Screening crystals that contain oxygen by band gap

Which of 14 crystals that contain oxygen has a band gap of 2.87 eV, within 0.20 eV? The band gap is calculated with r2SCAN in VASP, one candidate at a time. The table below lists the mean atomic mass of every candidate, known beforehand.

```
candidate           mean atomic mass (u)
CaCO3 (R-3c)                       20.02
KBe2BH2O3 (R32)                    13.11
AlCoNO (Pmc2_1)                    28.98
Sr2ZrSnO6 (P4/mcc)                 48.12
LaYO3 (Cm)                         55.16
ZrGeO4 (P-4m2)                     37.98
Li3NbO4 (I-43m)                    22.22
Sn2Sb2O7 (Fd-3m)                   53.90
RbO2 (I4/mmm)                      39.16
Cu7AgO4 (P2/m)                     51.39
ZrTi3O8 (P-42m)                    30.23
Sr2NiTeO6 (C2/m)                   45.75
SnO2 (P3_121)                      50.24
NaCNO (R3m)                        16.25
```

The choice of candidate rests on a trend from earlier results for crystals that contain oxygen. Those with a higher mean atomic mass mostly show a smaller band gap.

Starting with Cu7AgO4, the band gap comes out as 0.71 eV. The result is too low. With a lower mean atomic mass of 37.98 u, ZrGeO4 is next and gives 1.65 eV. Joining the last two results by a straight line gives a mean atomic mass of about 20.58 u. Among those left, CaCO3, at 20.02 u, is nearest. Its result is 5.73 eV. The linear estimate from the last two results places the target near a mean atomic mass of 32.61 u. The closest candidate left is ZrTi3O8 (30.23 u), which yields 2.84 eV. That meets the tolerance. The search ends here after four runs.